The task is to find which of 10 films that contain oxygen has a band gap of 2.9 eV, within 0.1 eV. The band gap is calculated one candidate at a time with PBEsol in GPAW 26.7.0. Earlier calculations give the mean nearest-neighbour distance for every candidate, listed here:

| candidate | crystal structure | film | mean nearest-neighbour distance (Å) |
|---|---|---|---|
| YAlO3(11-20) | R-3c | 5.3 Å | 1.916 |
| CdO(110) | rock salt | 5.0 Å | 2.286 |
| RuO2(100) | rutile | 11.2 Å | 1.913 |
| ScInO3(0001) | R-3 | 14.3 Å | 2.060 |
| IrO2(100) | rutile | 6.7 Å | 1.941 |
| SiO2(001) | P4_12_12 | 8.7 Å | 1.602 |
| MgSn2O5(001) | Cmcm | 10.2 Å | 1.985 |
| Ba2IrO4(001) | I4/mmm | 6.6 Å | 2.229 |
| Au3S2O(10-10) | – | 10 Å, O at the surface | 2.254 |
| Ta2O5(001) | C2/c | 8.0 Å | 1.846 |

The choice is guided by earlier results for films that contain oxygen: in those, a larger mean nearest-neighbour distance mostly came with a smaller band gap. The first candidate is Ba2IrO4(001), and its band gap comes out at 0.0 eV. That is too low, so the next candidate should have a smaller mean nearest-neighbour distance: Ta2O5(001), with a mean nearest-neighbour distance of 1.846 Å. It gives 3.0 eV. This crystal is the answer, since its result is within the tolerance of the target.